## Tuning the volume per atom of TaFePb2O6 (Fm-3m) by strain along [111] under uniaxial stress

For TaFePb2O6 (Fm-3m), at which strain along [111] under uniaxial stress does the volume per atom come to 13.159 Å³ within 0.008 Å³? This is settled by SevenNet-l3i5 calculations in SevenNet 0.13.0. For reference, the available settings are 0, +1, +2 and +3 %, and no others.

A first calculation at +1 % comes out at 13.212 Å³. Current result too high. Physically, stretching a crystal usually gives it more volume. That points towards 0 %, which returns 13.160 Å³. Inside the tolerance, so no further runs are needed. Two runs in all.